Below, 9 crystals of space group I-4m2 that contain phosphorus are examined one at a time until one has a volume per atom within 0.5 Å³ of 20.4 Å³. Each volume per atom is calculated with r2SCAN in VASP.

The table below gives the mean atomic mass of every candidate, which is known beforehand.

| candidate | mean atomic mass (u) |
|---|---|
| B3AsP2 | 28.22 |
| Ga3AsP2 | 57.67 |
| AlGa2P3 | 43.23 |
| In3AsP2 | 80.22 |
| AlGa2PN2 | 37.57 |
| GaIn2AsP2 | 72.71 |
| In2BAsP2 | 62.89 |
| In2CuPSe2 | 80.35 |
| Al3AsP2 | 36.30 |

The choice is guided by what earlier results show for crystals of space group I-4m2 that contain phosphorus: where the mean atomic mass is higher, the volume per atom is mostly larger as well.

The first candidate is In2BAsP2, whose volume per atom comes out at 21.2 Å³. The result lies above the target, so the search moves to a lower mean atomic mass. Ga3AsP2, at 57.67 u, gives 21.0 Å³. A straight line through the last two results puts the target at a mean atomic mass of about 42.01 u. Of the remaining candidates, AlGa2P3 comes nearest (43.23 u), and it gives 20.3 Å³. This crystal meets the target of 20.4 Å³, and the search stops after three runs.